I want to find the biaxial strain in the (001) plane at which the minimum direct gap of GeH4 (P2_12_12_1) reaches 5.640 eV, within 0.005 eV, using rev-vdW-DF2 calculations in Quantum ESPRESSO 7.5. Runs are possible at 0, +0.5, +1 and +1.5 % and at no other setting.

I started at 0 % and got 5.675 eV. My starting point was already at the end of the range, and the result there was too high. That leaves only one direction to go, so the next run was +0.5 %, which gave 5.643 eV. This is within tolerance, so the search ends after two runs.